The aim is a lattice parameter c of 5.937 Å for Co2PdPtSi4 (Pm), within 0.010 Å, and the share of Si replaced by Ge needed for it is determined by calculation (PBE, the unnamed code). For this question, results can be obtained at 0, 25, 50, 75 and 100 % only.

A first run was made at 50 %, giving 6.047 Å. This value is too high, and from a single run the direction of the correction cannot be told, so a second run was made at 75 %. It gave 6.106 Å. A straight line through the last two runs reaches the target at about 3 %. The nearest available setting, 0 %, was run next and gave 5.939 Å. As the target is reached within the tolerance, the search is stopped. Three runs were made in all.

All runs described above are listed below in the order in which they were carried out.

| share replaced (%) | c (Å) |
|---|---|
| 50 | 6.047 |
| 75 | 6.106 |
| 0 | 5.939 |